# Adjustment of the lattice parameter a of AlBP2 (C2/m) by share of P replaced by Ge

The question addressed here is what share of P replaced by Ge gives AlBP2 (C2/m) a lattice parameter a of 11.91 Å, within 0.02 Å. It is answered by a sequence of PBEsol calculations in GPAW. Calculations are available only at the following settings: 0, 6.25, 12.5 and 25 %.

At 0 %, the initial calculation yields 11.88 Å. At the extreme setting used first, the value was too low. This leaves only the settings on one side to be tried. The run at 6.25 % gives 11.97 Å. The search ends without a setting that satisfies the tolerance. The results for 0 % and 6.25 %, which are adjacent among the available settings, bracket the target of 11.91 Å, yet both fall outside the tolerance. The nearest result is 11.88 Å, at 0 %. A straight line between the two points meets the target at approximately 2.1 %.